Candidates from a set of 10 crystals of four elements are calculated one at a time with PET-MAD-S 1.6 in UPET 0.3.1, until one shows a Debye temperature of 507.34 K within 10.00 K.

Earlier calculations provide the mean nearest-neighbour distance for every candidate, as the following table shows.

\begin{tabular}{lrr}
\hline
candidate & structure & mean nearest-neighbour distance (Å) \\
\hline
Zr2Ge2PBr & P4mm & 2.74 \\
TiAlRhRu & P4mm & 2.61 \\
TaNbVC3 & P-3m1 & 2.17 \\
ZrHfNbN3 & I4mm & 2.21 \\
ZnSiSbAs & I2\_12\_12\_1 & 2.47 \\
Cs2Na2TeS & P4mm & 3.18 \\
CaCdPF & P4/nmm & 2.53 \\
K6TaNbSe8 & R3 & 2.75 \\
Zn4CdSe2S3 & R3m & 2.39 \\
AlGaIn2Sb4 & Pmm2 & 2.72 \\
\hline
\end{tabular}

Among crystals of four elements, a larger mean nearest-neighbour distance mostly goes with a lower Debye temperature in earlier results. We use this trend to choose the next candidate.

The search begins with TaNbVC3, which yields 610.68 K.

Since the result is too high, the next candidate has a larger mean nearest-neighbour distance. For Zn4CdSe2S3 (2.39 Å), we obtain 281.68 K.

The straight line through the last two results meets the target at a mean nearest-neighbour distance of about 2.24 Å, so ZrHfNbN3, with 2.21 Å, comes next. It gives 506.36 K.

This crystal therefore matches the target of 507.34 K, and the search stops after three runs.